**Searching among crystals of space group R3 that contain oxygen for a target elastic constant C11**

The task is to find, among 10 crystals of space group R3 that contain oxygen, one whose elastic constant C11 is 327 GPa to within 5 GPa. Each candidate is calculated in turn with rigid-ion Morse in LAMMPS. The following table gives the volume per atom for each candidate, as obtained in earlier calculations.

| candidate | volume per atom (Å³) |
|---|---|
| MgTi2CoO6 | 10.584 |
| ZrTiCo2O6 | 11.275 |
| Zr2FeCuO6 | 11.361 |
| Mg4SiGeSn2O12 | 10.213 |
| ScAl3O6 | 9.217 |
| MgZn3Si2Sn2O12 | 10.178 |
| Mg2ZrSiO6 | 10.528 |
| CrFe3O6 | 9.587 |
| SrSc2TiO6 | 12.533 |
| CaZnSn2O6 | 12.265 |

Among crystals of space group R3 that contain oxygen, a larger volume per atom has mostly gone with a lower elastic constant C11 in earlier results. This tells us where to look first. The search starts at SrSc2TiO6, and the elastic constant C11 we obtain is 270 GPa. Too low. We therefore choose Zr2FeCuO6, with a smaller volume per atom of 11.361 Å³, and obtain 291 GPa. A straight line through the last two results puts the target at a volume per atom of about 9.352 Å³. Of the candidates left, ScAl3O6 comes nearest, with 9.217 Å³, and it gives 442 GPa. From the last two results, a straight line suggests a volume per atom of roughly 10.850 Å³. Among the candidates still open, MgTi2CoO6 is closest with 10.584 Å³. It gives 320 GPa. A linear estimate from the last two results points to a volume per atom near 10.506 Å³. The closest remaining candidate is Mg2ZrSiO6 (10.528 Å³), which gives 332 GPa. So this crystal fits the target within the tolerance, and we stop here.